Which of 9 crystals that contain platinum has a density of 4.90 g/cm³, within 0.50 g/cm³? The density is calculated for one candidate at a time, with PBE in VASP 6.6.1. Known values of the mean atomic mass for the candidates are given in the following table.

```
candidate   structure  mean atomic mass (u)
CuPt7           Fm-3m                   179
HfPt2          P6/mmm                   190
Pt3Te      Cu3Au type                   178
PtGe5          P4/mmm                    93
Ti2PtTe2         P6mm                   109
Li3Pt3Sb2        R-3m                   106
CsDyPt         P4/mmm                   163
PtBr        rock salt                   137
PtSe        rock salt                   137
```

Among crystals that contain platinum, a higher mean atomic mass has mostly been found together with a higher density in earlier results, and the selection was guided accordingly.

The search begins with HfPt2, which gives 18.24 g/cm³. A crystal with a lower mean atomic mass is required, as the last value is too high. Li3Pt3Sb2, whose mean atomic mass is 106 u, yields 4.59 g/cm³. The target 4.90 g/cm³ is thereby met, so this crystal was taken as the one looked for.